The question is at which strain along [11-20] under uniaxial stress the uniaxial stress of Sc3AlN4 (R-3m) reaches -4.4 GPa, within 0.8 GPa. Calculations with PBEsol in VASP 6.6.1 answer it. Calculations can be performed at -2, -1, +1 and +2 % and at no other setting.

At -2 %, the first run gives -8.2 GPa.

The last result was too low. It follows from physics that more stretching needs more tensile stress. The search accordingly proceeds to -1 %. The run gives -4.0 GPa. This value is within the tolerance around the target of -4.4 GPa. The search is complete after two runs.